## Locating a required minimum direct gap among crystals that contain mercury

Which of these 10 crystals that contain mercury reaches a minimum direct gap of 3.040 eV, within 0.100 eV? Candidates are calculated singly with HSE06@PBE in GPAW 26.7.0. A separate method, PBE, was used to relax the structures first.

Each candidate's mean atomic mass is available from the start:

| candidate | structure | mean atomic mass (u) |
|---|---|---|
| GaInHgTe4 | I-4 | 127.93 |
| In2HgAs2Br2 | C2 | 105.70 |
| MgHgW2O8 | P2 | 60.05 |
| HgPdO2 | Pmna | 84.75 |
| Mg2Cd3HgTe6 | Cm | 112.67 |
| Zn2Cd5HgSe8 | P3m1 | 95.32 |
| ZnHgC2O6 | R-3 | 38.60 |
| Hg4B3SbO10 | Cm | 62.03 |
| CaHgI2F2 | R-3m | 88.74 |
| Mg5HgO6 | P2/m | 34.84 |

Guide: in earlier results for crystals that contain mercury, the minimum direct gap is mostly smaller where the mean atomic mass is higher. Candidate 1 is In2HgAs2Br2, which gives 1.968 eV. This is too low, so a crystal with a lower mean atomic mass comes next: HgPdO2, with a mean atomic mass of 84.75 u. It gives 1.153 eV. The value for HgPdO2 is further off than before, against the rule of thumb. Mean atomic mass is not all that matters, and the search continues. Since the value is too low, ZnHgC2O6 follows, its mean atomic mass being lower at 38.60 u. It yields 4.132 eV. A linear estimate places the target at about 55.52 u in mean atomic mass. Of the remaining crystals, MgHgW2O8 (60.05 u) is nearest. Result: 4.150 eV. MgHgW2O8 goes the wrong way, contrary to the rule of thumb. So mean atomic mass is not the whole story. We go on. To bring the value down, we choose a higher mean atomic mass. Hg4B3SbO10 has 62.03 u and gives 2.985 eV. This is the crystal sought, found after five runs.